The question is at which pressure the density of CsCu2Br3 (Cmcm) reaches 5.470 g/cm³, within 0.040 g/cm³. Calculations with PET-OMAD-S in UPET are used to answer it. The accessible settings are limited to 0, 1, 2 and 3 GPa.

The initial run is made at 0 GPa and gives 4.767 g/cm³.
Because pressure raises the density, the search can respond to a value that is too low in a definite way. It continues with 2 GPa. That run gives 5.473 g/cm³.
With this value the target is reached within the tolerance. The search is complete.